Finding a wanted minimum direct gap among crystals of space group P2_1/c

Among 11 crystals of space group P2_1/c, I look for one with a minimum direct gap of 1.7 eV, allowing 0.1 eV either way. Each candidate is calculated separately with PBEsol in VASP.

Earlier calculations give the volume per atom of each candidate, listed in the table below.

```
candidate  volume per atom (Å³)
Au2BiS3                   23.17
La2MgTiO6                 12.04
LaLuAl2O6                 12.72
HfS2                      19.38
BaSnS2                    27.99
RbAuCl4                   29.87
PbPS3                     22.74
HfO2                      11.28
LaYAl2O6                  13.05
Y2Si2O7                   12.82
HfSe2                     22.28
```

Among crystals of space group P2_1/c, a larger volume per atom mostly goes with a smaller minimum direct gap, as earlier results show. This tells me which candidate to try. The first candidate is Y2Si2O7. Its minimum direct gap comes out as 5.0 eV. To bring the value down, I go to a crystal with a larger volume per atom: BaSnS2 (27.99 Å³). It gives 1.7 eV. So this is the crystal the search was after, and I stop here.